Volume per atom of HfSi (NiAs type) as a function of pressure

This section determines the pressure at which the volume per atom of HfSi (NiAs type) reaches 19.82 Å³, within 0.05 Å³, using PBE calculations in VASP. Calculations are available only at the settings 0, 1.5, 3, 4.5 and 6 GPa.

The search begins at 6 GPa, where the result is 19.13 Å³. Physical reasoning fixes the next step. The present value is too low, and pressure lowers the volume per atom, so the search continues with 4.5 GPa, giving 19.35 Å³. A straight line through the last two runs reaches the target at about 1.3 GPa. The nearest available setting is 1.5 GPa, which gives 19.84 Å³. This value lies within the tolerance of the target, so the search stops here.